## Finding the strain along [110] under uniaxial stress at which HfO2 (P4_2/nmc) reaches a target density

To find the strain along [110] under uniaxial stress that gives HfO2 (P4_2/nmc) a density of 10.78 g/cm³ (within 0.01 g/cm³), I ran a series of HSE06 calculations in VASP. The set of settings is fixed at -1.6, -0.8, 0, +0.8 and +1.6 %, and runs outside that set are not possible.

The first run, at 0 %, gives 10.73 g/cm³. Here it helps to recall that stretching a crystal usually lowers its density. The value is currently too low, so the next run uses -1.6 % and gives 10.83 g/cm³.

Fitting a straight line to the last two runs gives roughly -0.80 %. Taking the nearest available setting, -0.8 %, the result is 10.78 g/cm³. That is within tolerance of the target, so the search stops here.